We seek, among 9 crystals that contain tungsten, a crystal whose shear modulus is 139 GPa, to within 4 GPa. Candidates are calculated one after another with PET-OMAD-S in UPET.

The following table gives the formation energy of the candidates. The values come from earlier calculations.

```
candidate   structure  formation energy (eV/atom)
W2SiC           P-6m2                       −0.12
HfNbWC3          P3m1                       −0.54
Hf3Ti2WN6        C2/m                       −1.61
TaNbW2           Pmmm                       −0.03
ReW6Mo           P2/m                        0.02
NbW2Si6          C2/m                       −0.48
NbW2Si4Ge2       C2/m                       −0.36
W2MoSi6          C222                       −0.45
WSn2           P6_222                        0.41
```

Among crystals that contain tungsten, a higher formation energy has in earlier results mostly gone together with a lower shear modulus. The search draws on this tendency. The search starts with ReW6Mo. The result is 112 GPa. The next candidate, NbW2Si4Ge2, has a lower formation energy of −0.36 eV/atom, since the last result was too low. It gives 141 GPa. The tolerance is satisfied. The search ends with this crystal.